Calculations with PBE in SIESTA are performed on one candidate at a time to find which of 11 crystals of space group P-6m2 that contain tin has a density of states near the Fermi level of 0.452 states/eV per atom, within 0.010 states/eV per atom.

Values of the mean nearest-neighbour distance are available from earlier calculations for all candidates and are collected in the table below.

```
candidate  mean nearest-neighbour distance (Å)
CdCu2Sn                                 2.6023
AgPd2Sn                                 2.7418
Zr4CdSnC2                               2.5206
Ti4AlSnC2                               2.3325
Ni2CuSn                                 2.4359
Ni3Au3Sn2                               2.7556
ZnSnO2                                  2.2541
BaPtSn                                  3.0180
Cu2PdSn                                 2.5144
AlSn3                                   3.1330
AgAu2Sn                                 2.8167
```

For crystals of space group P-6m2 that contain tin, it is known from earlier results that the density of states near the Fermi level is mostly higher where the mean nearest-neighbour distance is larger. This relation served as a guide in the search.

1. The first crystal examined is Zr4CdSnC2, and its density of states near the Fermi level is 0.472 states/eV per atom.
2. The value is too high, and Cu2PdSn, having a smaller mean nearest-neighbour distance of 2.5144 Å, is therefore examined. It gives 0.457 states/eV per atom.

This crystal meets the target within the tolerance and is thus the one being looked for.